Finding a target mean nearest-neighbour distance among crystals that contain oxygen

Which of 11 crystals that contain oxygen has a mean nearest-neighbour distance of 1.9503 Å, within 0.0200 Å? To find out, the mean nearest-neighbour distance is calculated for one candidate at a time with CHGNet 0.3.0 in the chgnet package. We already have the mean atomic mass for all candidates, and it is listed below.

```
candidate           mean atomic mass (u)
TiSO5 (Pnma)                        22.8
TiO (C2/m)                          31.9
NbVIn2O8 (P2)                       41.8
Cu3O4 (Fd-3m)                       36.4
ZnAlGaO4 (R3m)                      32.3
SiO2 (Cc)                           20.0
ScNbO4 (P2/c)                       33.6
La2CrSnO6 (P4/mmm)                  54.5
TaNbO4 (Pmmm)                       56.3
NbAlO4 (P-42_1m)                    30.6
RuSnPb2O6 (P4/mmm)                  73.0
```

Since earlier results for crystals that contain oxygen show that a higher mean atomic mass mostly goes with a larger mean nearest-neighbour distance, the mean atomic mass of each candidate serves as a guide in choosing which one to try. For the first candidate, RuSnPb2O6, the mean nearest-neighbour distance is found to be 2.1765 Å. Since the value lies above the target, we turn to a crystal with a lower mean atomic mass, namely La2CrSnO6 with 54.5 u, and obtain 2.1589 Å. Because the last value is too high, the next candidate should have a lower mean atomic mass. ScNbO4, at 33.6 u, is chosen and yields 1.9733 Å. From the last two points, a straight line reaches the target at a mean atomic mass of about 31.0 u. We therefore calculate NbAlO4, whose mean atomic mass of 30.6 u is closest, and obtain 1.8991 Å. Because the last value is too low, the next candidate should have a higher mean atomic mass. ZnAlGaO4, at 32.3 u, is chosen and yields 1.9461 Å. Because this result meets the target of 1.9503 Å within the tolerance, this crystal is the one the search was after.